At which biaxial strain in the (001) plane does RuO4 (C2/c) have a density of 3.660 g/cm³? A deviation of up to 0.008 g/cm³ is accepted. The search uses r2SCAN+D3(BJ) calculations run in VASP 6.6.1. Only the settings -1, 0, +1 and +2 % are available for runs.

A first run at 0 % gives 3.767 g/cm³.
The last result was too high. It follows from physics that stretching a crystal usually lowers its density. The search accordingly proceeds to +2 %. The run gives 3.656 g/cm³.
This value is within the tolerance around the target of 3.660 g/cm³. The search is complete after two runs.
By interpolation, the setting for exactly 3.660 g/cm³ is about +1.93 %.